This search uses PBE in SIESTA 5.4.2 to find out at which biaxial strain in the (001) plane the density of GaP (zinc blende) comes to 3.883 g/cm³, within 0.007 g/cm³. For this, the options are -1.6, -0.8, 0, +0.8 and +1.6 %, with nothing outside that list.

The search opens with a run at 0 %. The result is 3.937 g/cm³. The value so far is too high. Since stretching a crystal usually lowers its density, the next run uses +1.6 %, which gives 3.867 g/cm³.

One result is on each side of the target, at 0 % and +1.6 %. The run at +0.8 % in between comes out at 3.901 g/cm³. No setting hits the target. +0.8 % and +1.6 % are neighbouring settings whose results bracket 3.883 g/cm³, but neither is within tolerance. The closer one is +1.6 %, at 3.867 g/cm³, and a straight line between the two results crosses 3.883 g/cm³ at about +1.22 %.